# Choosing the share of Ge replaced by C at which SiGe (zinc blende) attains a required volume per atom

We want the share of Ge replaced by C at which SiGe (zinc blende) has a volume per atom of 17.47 Å³, within 0.50 Å³. To find it, runs are made with LDA in CP2K. Calculations can be run only at the following settings: 0, 25, 50, 75 and 100 %.

Starting at 100 %, we obtain 10.07 Å³. With the first run already at an end of the range and its value too low, there was just one direction left to go. Moving that way to 50 % gave 14.51 Å³. From the last two runs, a linear estimate places the target near 17 %. The run at 25 %, the nearest available, yields 17.40 Å³. This is within the tolerance of the target, and the search is complete.